# Screening crystals of space group P-6m2 for a target maximum zone-centre phonon frequency without LO shift

Among 13 crystals of space group P-6m2, one with a maximum zone-centre phonon frequency without LO shift within 20.0 cm⁻¹ of 1340.0 cm⁻¹ is sought. Calculations are performed with PET-OMat-S+D3(BJ) in UPET for a single candidate at a time. For all candidates, the mean atomic mass is available in advance, as shown below.

```
candidate  mean atomic mass (u)
In2SeS                       85
MoTeSe                      101
WMoTe4                      132
WMoS4                        68
CsZnP                        76
GaInSe2                      86
Sc5GaN6                      32
Al2SeS                       41
GaTlSeS                      96
B2PN                         17
ZnPbTe2                     132
WMo3Se2S6                    68
Ga2SeS                       63
```

In earlier results for crystals of space group P-6m2, the crystals with a higher mean atomic mass mostly have a lower maximum zone-centre phonon frequency without LO shift. The search makes use of this. The search begins with MoTeSe, which gives 337.1 cm⁻¹. This is too low, so a crystal with a lower mean atomic mass is taken next. The choice is B2PN, with a mean atomic mass of 17 u, and it gives 1333.7 cm⁻¹. Accordingly, this is the crystal sought, and the search is concluded.